Among 9 films that contain antimony, a crystal with an ionisation energy of 3.04 eV within 0.07 eV is sought. The ionisation energy is obtained for one candidate after another from r2SCAN calculations in VASP.

For each candidate, the band gap is already known from previous calculations and is listed below.

```json
[
  {"candidate": "Al2GaInSb2P2(010)", "crystal structure": "Cm", "film": "4.1 Å", "band gap (eV)": 1.9},
  {"candidate": "Li9Bi2Sb(001)", "crystal structure": "Immm", "film": "14.0 Å", "band gap (eV)": 1.2},
  {"candidate": "KCdSb(100)", "crystal structure": "P4/nmm", "film": "14.4 Å", "band gap (eV)": 0.7},
  {"candidate": "Na3Sb(110)", "crystal structure": "Fm-3m", "film": "5.3 Å", "band gap (eV)": 0.6},
  {"candidate": "KAgSb2S4(100)", "crystal structure": "C2", "film": "13.6 Å", "band gap (eV)": 1.7},
  {"candidate": "In3SbAsP(010)", "crystal structure": "Cm", "film": "8.7 Å", "band gap (eV)": 1.3},
  {"candidate": "GaIn4Sb5(100)", "crystal structure": "I-4m2", "film": "9.3 Å", "band gap (eV)": 0.8},
  {"candidate": "Al7Sb2As5(110)", "crystal structure": "–", "film": "14 Å, Sb at the surface", "band gap (eV)": 0.6},
  {"candidate": "AlIn2Sb2As(010)", "crystal structure": "Imm2", "film": "6.6 Å", "band gap (eV)": 0.5}
]
```

The selection relies on a trend seen in earlier results for films that contain antimony: those with a larger band gap mostly have a higher ionisation energy.

1. The search begins with Li9Bi2Sb(001). Its ionisation energy is calculated as 4.00 eV.
2. Since the result exceeds the target, the next candidate should have a smaller band gap. This is Na3Sb(110) (0.6 eV), which gives 3.05 eV.

This crystal matches the target of 3.04 eV within the tolerance. The search ends after two runs.